We search 14 films that contain carbon for one whose ionisation energy equals 4.276 eV within 0.200 eV. Each candidate requires a calculation with r2SCAN, carried out in VASP 6.6.1.

Earlier calculations give the band gap for each candidate, as shown below.

```
candidate        crystal structure    film  band gap (eV)
CO2(100)                  P4_12_12   4.0 Å           5.35
Ge3C2(110)                    Imm2  11.4 Å           0.29
CdSiTeC(11-20)                 R3m   7.8 Å           0.90
NaCNO(11-20)                   R3m   5.2 Å           5.05
RbSrCO3F(11-20)              P-6m2   7.9 Å           4.19
TiSiC2(11-20)                 P3m1   9.7 Å           1.15
LiBC(11-20)               P6_3/mmc   8.2 Å           1.45
Si3Ge2C(11-20)                P3m1   3.6 Å           0.77
KSeCN(010)                    Pbcm   6.7 Å           4.36
MgAl2C2(10-11)               P-3m1   5.2 Å           1.55
Rb2PdC2(11-20)               P-3m1   5.3 Å           1.00
Ba2Li2CS(11-20)              P-6m2   6.2 Å           0.34
CaC2(110)                   I4/mmm  10.8 Å           1.84
YCN(010)                      C2/m   3.7 Å           0.22
```

In earlier results for films that contain carbon, the band gap and the ionisation energy mostly rise together: a larger band gap goes with a higher ionisation energy. This is used to select the next candidate. The calculation for CaC2(110), the first candidate, yields 5.182 eV. The result exceeds the target. The next candidate therefore has a smaller band gap: Si3Ge2C(11-20) (0.77 eV), which gives 5.147 eV. Too high. We move to a smaller band gap and take YCN(010), whose band gap is 0.22 eV. The result is 4.309 eV. The target is met by YCN(010), which gives 4.309 eV.